We have 9 crystals that contain carbon. We want one with a shear modulus of 77 GPa, give or take 1 GPa. Each candidate is calculated separately with SevenNet-l3i5 in SevenNet.

We already know the volume per atom for every candidate from earlier calculations. Here they are.

| candidate | volume per atom (Å³) |
|---|---|
| TiMo2SiC4 (P3m1) | 12.393 |
| Ti3Al2Mo3C4 (P-3m1) | 12.775 |
| Ta2Al3C4 (P6_3/mmc) | 11.342 |
| Zr3Ti3In2C2 (Pmmm) | 17.128 |
| Hf4CrCN4 (R3m) | 11.362 |
| MoSi2C3 (Imm2) | 11.235 |
| HfSi7C8 (P3m1) | 11.166 |
| SiSn5C6 (P31m) | 15.080 |
| SiC (wurtzite) | 10.501 |

Here is a useful pattern from earlier results. Among crystals that contain carbon, the shear modulus is mostly lower when the volume per atom is larger. This guides the search. First we calculate SiC. The result is 123 GPa. The target is lower than this. We move to a crystal with a larger volume per atom. That is SiSn5C6, at 15.080 Å³. The result is 76 GPa. With 76 GPa, SiSn5C6 is within the tolerance. So SiSn5C6 is our result. The search needed two runs.